What we set out to find was the thickness of a film with (110) faces that brought the mean nearest-neighbour distance of Fe2Ni (I4/mmm) to 2.4593 Å within 0.0004 Å, using PET-OMat-S calculations in UPET. Only the settings 3.5, 5.2, 6.9 and 8.6 Å are admissible for the calculations.

We started at 3.5 Å and got 2.4457 Å. That first run, at the outermost setting, gave a value that was too low. Nothing lay past it, so we went the other way to 5.2 Å, and the result was 2.4591 Å. That landed within the tolerance, which ended the search.